Search over share of Si replaced by Ge for a target density of states near the Fermi level in Co2PdPtSi4 (Pm)

At which share of Si replaced by Ge does the density of states near the Fermi level of Co2PdPtSi4 (Pm) come to 0.35 states/eV per atom, within 0.01 states/eV per atom? Calculations with PBE in CP2K are used to answer this. Only the settings 0, 25, 50, 75 and 100 % were available for the runs.

The search begins at 25 %, with a result of 0.31 states/eV per atom. A second run at 0 % is needed, because the value is too low and one point alone does not show the direction. It gives 0.28 states/eV per atom. From a linear estimate through the last two runs, the target lies near 58 %, so the next run is at 50 %, the closest setting available. It gives 0.33 states/eV per atom. A straight line through the last two runs reaches the target at about 70 %. The nearest available setting is 75 %, which gives 0.36 states/eV per atom. Here the target of 0.35 states/eV per atom is met within the tolerance, after four runs in total.

The table that follows gives every run in the sequence in which it was carried out.

```
share replaced (%),DOS within 0.4 eV of the Fermi level (states/eV per atom)
25,0.31
0,0.28
50,0.33
75,0.36
```